### Finding a crystal with a specified shear modulus among crystals that contain yttrium

This search looks for a shear modulus of 16.03 GPa, within 4.00 GPa, among 12 crystals that contain yttrium. Each candidate is calculated in turn with PET-OMat-S in UPET. Earlier calculations give the formation energy of each candidate, as listed below.

| candidate | structure | formation energy (eV/atom) |
|---|---|---|
| YCdPt | I4mm | -0.76 |
| CaY2Ge2 | P4/mbm | -0.75 |
| Y2MgNiCu | Cmmm | -0.34 |
| Th3YP8 | Pm | -1.06 |
| Y2Zn4CoPb4 | Pmm2 | -0.15 |
| Y2Sc3InN6 | C2/m | -1.50 |
| Y2MgTiS6 | P-6m2 | -1.56 |
| Y3Sc4GaN8 | Pm | -1.59 |
| Y2NiSi3 | P-6m2 | -0.71 |
| PrY | R-3m | 0.00 |
| LaY3Al8 | C2/m | -0.53 |
| YSc6AlN8 | C2/m | -1.78 |

The choice of candidates follows a trend in earlier results for crystals that contain yttrium. There, a higher formation energy mostly comes with a lower shear modulus. We start with Th3YP8, which gives 56.20 GPa. The value lies above the target, so we move to a higher formation energy. LaY3Al8 has -0.53 eV/atom and gives 55.43 GPa. This exceeds the target. The next candidate has a higher formation energy. We choose PrY, with 0.00 eV/atom, which yields 17.96 GPa. With this result inside the tolerance, the search identifies this crystal and stops.